# Which strain along [010] under uniaxial stress brings InBrO (Pmmn) to the wanted maximum zone-centre phonon frequency without LO shift?

We calculate the maximum zone-centre phonon frequency without LO shift of InBrO (Pmmn) with PET-OMat-S+D3(BJ) in UPET at several values of the strain along [010] under uniaxial stress, and stop when it reaches 555 cm⁻¹ within 4 cm⁻¹. We restrict the search to 0, +1.5, +3 and +4.5 %, since the setup allows runs at these settings only.

We start at 0 % and get 604 cm⁻¹. At the outermost setting the first run gives a value that is too high. The remaining candidates all lie on one side, and the next run, with +3 %, gives 556 cm⁻¹. This lies within the tolerance, and the search closes after two runs.